## Searching crystals that contain hafnium for a target longitudinal speed of sound

The aim is a longitudinal speed of sound of 6.30 km/s, within 0.08 km/s, among 10 crystals that contain hafnium. Each candidate gets its own PBEsol calculation in VASP. Mean nearest-neighbour distances for each candidate, from earlier calculations:

```
candidate    structure  mean nearest-neighbour distance (Å)
Hf2AlN        P6_3/mmc                                2.396
Zr3HfSi4S4        I4mm                                2.584
BaSrHf2O6       P4/mmm                                2.224
Hf3GeO8           Immm                                1.974
HfAl3       Cu3Au type                                2.868
ZrHf3N4           Cmmm                                2.238
HfSn3O8           Immm                                2.069
HfSe         NiAs type                                2.700
HfGe2SnO8         Cmmm                                1.932
CaHfZnIr         F-43m                                2.876
```

Guiding the choice: in earlier results for crystals that contain hafnium, those with a larger mean nearest-neighbour distance mostly had a lower longitudinal speed of sound.

A first calculation on Hf3GeO8 returns 6.45 km/s. Above target, so the next pick is HfSn3O8, whose mean nearest-neighbour distance, 2.069 Å, is larger. Result: 6.55 km/s. Against expectation, HfSn3O8 lands further from the target. Clearly mean nearest-neighbour distance is not the only factor, and the search continues. With the value too high, BaSrHf2O6 comes next for its larger mean nearest-neighbour distance of 2.224 Å, and it gives 6.27 km/s. Close enough to 6.30 km/s. This crystal is the one, found after three runs.